This search looks among 12 crystals of two elements for one whose density is 10.3 g/cm³ within 0.3 g/cm³, calculating candidates one by one with PET-OMAD-S in UPET 0.3.1. For each candidate, the mean atomic mass is already available, as shown in the following table.

```
candidate     structure  mean atomic mass (u)
NbPd2              Immm                101.92
B2Te5              I4/m                 94.23
In2Au      antifluorite                142.20
Au3Pd        Cu3Au type                174.33
Li2S               Pnma                 15.31
Ge5As3            Pm-3m                 73.49
GaPd              P2_13                 88.07
AlCo          CsCl type                 42.96
Zr3Hf        Cu3Au type                113.04
Zn2Cd            P6/mmm                 81.06
Sc2Si          P6_3/mmc                 39.33
TaAl3            I4/mmm                 65.47
```

Earlier results for crystals of two elements show that those with a higher mean atomic mass mostly have a higher density, and this guided the choice of candidates.

For the first candidate, Sc2Si, the calculation gives 3.6 g/cm³.

To raise the result, we choose a crystal with a higher mean atomic mass, Zr3Hf at 113.04 u, which gives 8.5 g/cm³.

A linear estimate from the last two results places the target near a mean atomic mass of 140.12 u, so we take In2Au, the closest remaining candidate at 142.20 u, which yields 10.1 g/cm³.

This crystal therefore meets the target of 10.3 g/cm³, which completes the search after three runs.